# Searching films with (001) faces for a given electron affinity

Among 13 films with (001) faces I want to find one with an electron affinity of 2.97 eV, within 0.10 eV. The electron affinity is computed with r2SCAN in GPAW for one candidate after another. Earlier calculations give me the band gap for each candidate, as follows.

```
candidate	crystal structure	film	band gap (eV)
MgInBr3(001)	Pnma	7.6 Å	3.5
SnO2(001)	Fd-3m	4.5 Å	1.8
PbF2(001)	Pnma	11.5 Å	4.8
PbSe(001)	rock salt	6.2 Å	1.6
CaC2(001)	I4/mmm	6.3 Å	2.5
CaCl2(001)	Pnnm	4.1 Å	6.3
SiGeO4(001)	P2_1	14.1 Å	3.6
PbTe(001)	rock salt	12.9 Å	1.4
GaAs(001)	Pa-3	10.4 Å	0.9
ZrO2(001)	P2_1/c	5.2 Å	4.4
AlAs(001)	Pa-3	7.0 Å	2.0
BaGeO3(001)	P2_12_12_1	12.8 Å	4.1
SrWO4(001)	I4_1/a	5.9 Å	4.9
```

Among films with (001) faces, a larger band gap has mostly gone with a smaller electron affinity in earlier results, so I let that steer the search.

1. My first choice is SrWO4(001), with a result of 2.44 eV.
2. Since the value lies below the target, I choose a crystal with a smaller band gap. This is BaGeO3(001) (4.1 eV), which gives 1.27 eV.
3. With BaGeO3(001) the value went the wrong way, contrary to the rule of thumb. Clearly the band gap does not decide everything, and the search continues. Since the value lies below the target, I choose a crystal with a smaller band gap. This is PbSe(001) (1.6 eV), which gives 2.94 eV.

That is within the tolerance, so this is the crystal I was looking for.